We look among 13 point defects in crystals that contain sulfur for one with a change in volume per atom of -1.3 %, to within 0.2 %. Each candidate is calculated separately with r2SCAN+rVV10 in VASP 6.6.1. For each candidate we already have the distance to the site's neighbours from previous calculations, as listed here:

\begin{tabular}{lrrr}
\hline
candidate & crystal structure & defect & mean distance to neighbours (Å) \\
\hline
HfPtSn2S8 & P3m1 & Br-doped, cell of 36 atoms & 2.8532 \\
GeSb2S4 & R3m & Se-doped, cell of 28 atoms & 2.7760 \\
Ti4Te3Se3S2 & P3m1 & 6.25\% Sb & 2.7362 \\
GeSnTeS & R3m & In-doped, cell of 28 atoms & 2.9368 \\
HfNbS4 & P-3m1 & 25\% Bi & 3.0300 \\
NbMoSe2S2 & P-6m2 & Cr-doped, cell of 24 atoms & 2.4563 \\
NbS2 & P6\_3/mmc & 25\% P & 2.3593 \\
NbMo3S8 & Pmm2 & Sb-doped, cell of 24 atoms & 2.8307 \\
Pt3Se5S & R3 & 20\% Bi & 2.7276 \\
NbW2SnS8 & P-6m2 & Te-doped, cell of 36 atoms & 2.7908 \\
Ge4Se3S & Pm & 6.25\% Al & 2.4621 \\
HfS2 & CdI2 type & Ni-doped, cell of 27 atoms & 2.3419 \\
HfSnS4 & P3m1 & 25\% P & 2.6900 \\
\hline
\end{tabular}

Among point defects in crystals that contain sulfur, a larger distance to the site's neighbours has mostly gone with a larger change in volume per atom in earlier results, and this guides which candidate to try next. The first candidate is Te-doped NbW2SnS8, and its change in volume per atom comes out at 2.2 %. To bring the value down toward the target, we try a smaller distance to the site's neighbours. Ge4Se3S with 6.25% Al, at 2.4621 Å, gives -1.0 %. A straight line through the last two results suggests a distance to the site's neighbours near 2.4313 Å. Cr-doped NbMoSe2S2, at 2.4563 Å, is the nearest remaining candidate and yields -0.9 %. With Cr-doped NbMoSe2S2, the value moved further from the target, which the rule of thumb did not predict. Distance to the site's neighbours alone is not enough, so we keep searching. To bring the value down toward the target, we try a smaller distance to the site's neighbours. NbS2 with 25% P, at 2.3593 Å, gives -1.4 %. This crystal falls within the tolerance of the target, so the search ends with it.